# A screen of films that contain selenium for a chosen electron affinity

Which of 9 films that contain selenium has an electron affinity of 4.60 eV, within 0.05 eV? The electron affinity is calculated for one candidate at a time with LDA in Quantum ESPRESSO. The calculations start from structures that were relaxed earlier with PBE. Earlier calculations provide the band gap for every candidate, as shown in the following table.

```
candidate	crystal structure	film	band gap (eV)
Hg2TeSe(11-20)	P3m1	9.1 Å	0.6
PbSe(110)	rock salt	19.8 Å	0.2
CdSe(110)	–	13 Å, Se at the surface	0.9
Cd2SeS(11-20)	R3m	4.3 Å	1.9
Cd2TeSe(110)	–	9 Å, Te at the surface	1.0
Li4SeS(11-20)	R-3m	10.4 Å	3.0
Cd3TeSe2(110)	–	13 Å, Te at the surface	0.7
Pb2SeS(11-20)	R-3m	8.6 Å	1.2
Si4SeO7(010)	–	9 Å, Se at the surface	0.6
```

Among films that contain selenium, a larger band gap has mostly gone with a smaller electron affinity in earlier results. This trend guides the choice of candidates.

The first candidate is Pb2SeS(11-20), with a calculated electron affinity of 3.81 eV.

The last result falls short of the target, so PbSe(110) is calculated next, with a smaller band gap of 0.2 eV. It gives 4.59 eV.

With this result inside the tolerance, the crystal is identified, and the workflow stops after two runs.